A search was made for the biaxial strain in the (001) plane at which the in-plane stress of CoPdSi2 (P2_1) equals 1.6 GPa to within 0.3 GPa, using PET-OMat-S as implemented in UPET. Only the settings -1.6, -0.8, +0.8 and +1.6 % can be examined, as the runs are restricted to these values.

The value obtained at +1.6 %, the starting point, is 2.8 GPa. Because more stretching needs more tensile stress, a result that is too high points to the side of the range where -0.8 % lies, and the run at that setting gave -1.4 GPa.

From the last two runs, a linear estimate puts the target at roughly +0.91 %. The closest setting that can be used is +0.8 %, where the value is 1.4 GPa. That result falls within the tolerance, which brought the search to an end.

The complete series of runs, in the order in which it was carried out, is given in the following table.

```json
[
  {"strain (%)": 1.6, "in-plane stress (GPa)": 2.8},
  {"strain (%)": -0.8, "in-plane stress (GPa)": -1.4},
  {"strain (%)": 0.8, "in-plane stress (GPa)": 1.4}
]
```